Among 12 crystals that contain boron, a crystal is sought whose density is 19.87 g/cm³, to within 0.50 g/cm³. For this purpose the density is calculated candidate by candidate with LDA using the unnamed code.

The candidates are listed below together with their mean atomic mass, which is already known.

| candidate | mean atomic mass (u) |
|---|---|
| BP (zinc blende) | 21 |
| LaB6 (Pm-3m) | 29 |
| RuB2 (Pmmn) | 41 |
| IrB (CsCl type) | 102 |
| BAs (rock salt) | 43 |
| BN (zinc blende) | 12 |
| TiB (Cmcm) | 29 |
| BP (rock salt) | 21 |
| YNi2B2C (I4/mmm) | 40 |
| B6As (R-3m) | 20 |
| Re3B (Cmcm) | 142 |
| NbB2 (P6/mmm) | 38 |

For crystals that contain boron, a higher mean atomic mass has mostly been found to go with a higher density in earlier results, and the choice of the next candidate is guided accordingly.

A value of 6.09 g/cm³ results for BAs, the first candidate. The value is too low. The next candidate is therefore Re3B, whose mean atomic mass is higher, at 142 u, and for which 19.65 g/cm³ is obtained. This crystal meets the target of 19.87 g/cm³ within the tolerance and is thus the one that was sought. The search required two runs.